**Searching films with (110) faces for a given ionisation energy**

This search goes through 14 films with (110) faces for an ionisation energy of 6.1 eV, within 0.1 eV. PBE0@PBE calculations in GPAW 26.7.0 treat one candidate at a time. Before these calculations, each structure was relaxed with PBE.

Each candidate's band gap is already known from earlier calculations, as listed below.

```
candidate,crystal structure,film,band gap (eV)
InP(110),zinc blende,4.2 Å,3.178
GaP(110),zinc blende,3.9 Å,3.326
Al2O3(110),C2/m,11.4 Å,5.781
MgO(110),rock salt,15.0 Å,4.396
Cd2As2O7(110),C2/m,11.1 Å,4.302
Mg2SO(110),P4/mmm,14.6 Å,5.193
Al3PN2(110),Cmc2_1,5.0 Å,3.528
ZnO(110),zinc blende,6.5 Å,3.701
ZnTe(110),zinc blende,13.1 Å,3.058
SiGe(110),zinc blende,"21.8 Å, H-capped",2.029
AlB2P3(110),Cmc2_1,10.3 Å,2.393
HfGeTe4(110),Cmc2_1,11.5 Å,1.576
HfSnS4(110),I4_1/a,6.6 Å,1.483
AlN(110),zinc blende,7.8 Å,4.242
```

In earlier results for films with (110) faces, band gap and ionisation energy mostly rise together. A candidate with a larger band gap is therefore expected to have a higher ionisation energy. First: ZnO(110). Result: 7.9 eV. Since the value is too high, HfGeTe4(110) is tried next for its smaller band gap of 1.576 eV. It gives 5.4 eV. Linear estimate: a band gap of about 2.171 eV. Nearest remaining candidate: SiGe(110), at 2.029 eV. Result: 5.1 eV. SiGe(110) goes against the rule of thumb: its result lies further from the target. The band gap alone does not decide. The search goes on. Since the value is too low, InP(110) is tried next for its larger band gap of 3.178 eV. It gives 6.2 eV. The result lies within the tolerance, so this is the crystal being sought.